For HfS2 (CdI2 type) we seek the number of layers that brings its ionisation energy to 6.802 eV, allowing a tolerance of 0.002 eV. The calculations are run with LAK in VASP. Before these calculations were made, each structure was relaxed using PBE+D3(BJ). The settings at which a run can be made are 1, 2, 3 and 5 layers, and none besides.

We begin at 1 layer and obtain 6.824 eV.

The opening run, at an extreme setting, gave too high a value. That leaves settings on a single side. Next is 3 layers, with a result of 6.801 eV.

That result is close enough to the target of 6.802 eV, and the search ends after two runs.